The aim is to find the pressure at which the effective electron mass of LaSc2BiO6 (P3m1) comes to 0.663 mₑ, within 0.006 mₑ. Calculations with PBE in GPAW are used for this. Runs may be made at 0, 2.5, 5 and 7.5 GPa. No other settings are possible.

The first run, at 0 GPa, gives 0.622 mₑ. Since the first run was made at an extreme setting and returned a value that was too low, the search can continue in one direction only. The next run used 5 GPa and gave 0.706 mₑ.

A linear estimate through the two latest runs gives about 2.4 GPa. The run at the nearest setting, 2.5 GPa, yields 0.664 mₑ. The result lies within the tolerance of the target value, so the search is complete after three runs.